### Finding the share of Sn replaced by Ge at which SnSe (Pnma) reaches a target lattice parameter b

At which share of Sn replaced by Ge does the lattice parameter b of SnSe (Pnma) reach 4.06 Å, within 0.02 Å? Calculations with r2SCAN+rVV10 in VASP 6.6.1 answer this. Runs can only be done at 0, 25, 62.5, 87.5 and 100 %. Nothing in between is available.

The search begins at 62.5 %, with a result of 3.93 Å.

With the value too low and no trend from one run, the next calculation at 25 % gives 4.06 Å.

That is close enough to the target of 4.06 Å, so the search stops here after two runs.